# Density of Se (P3_121) as a function of share of Se replaced by S

The aim is to find the share of Se replaced by S at which the density of Se (P3_121) reaches 3.04 g/cm³, within 0.10 g/cm³. This is determined with PBE+D3(BJ) calculations in VASP. Runs are available at 0, 33.3, 66.7, 75 and 100 % and at no intermediate or further settings.

At 66.7 %, the first calculation gives 3.34 g/cm³. This is too high. Since one run does not show which direction to go, a second run is made at 33.3 %. It gives 4.40 g/cm³. A linear estimate based on the last two runs gives 76.2 %. This is rounded to the nearest available setting, 75 %, which gives 3.01 g/cm³. This meets the target within the tolerance. The search stops here, with three runs made in total.